Finding the pressure at which BaZr2PbO6 (Amm2) reaches the wanted lattice parameter a

At which pressure does the lattice parameter a of BaZr2PbO6 (Amm2) come to 8.2673 Å, within 0.0090 Å? We answer this with r2SCAN calculations in VASP. Only the settings 0, 3, 6, 9 and 12 GPa are available for runs.

At 0 GPa, the first run gives 8.3625 Å.
The value so far is too high. Since pressure usually shortens the lattice parameters, the next run used 3 GPa, which gave 8.3120 Å.
A straight line through the last two results meets the target at about 5.7 GPa, so we run at the nearest available setting, 6 GPa, and get 8.2645 Å.
That lies within tolerance of the target of 8.2673 Å. The search ends after three runs.